At what pressure does TaN (rock salt) have a density of 15.143 g/cm³, within 0.020 g/cm³? LAK runs in VASP 6.6.1 are used to find out. The available settings are 0, 2.5, 5 and 7.5 GPa, and nothing in between can be run.

Run one: 2.5 GPa, giving 14.922 g/cm³.

Current value: too low. It is known that pressure raises the density. Accordingly, 7.5 GPa comes next and gives 15.137 g/cm³.

This lies within the tolerance. Done in two runs.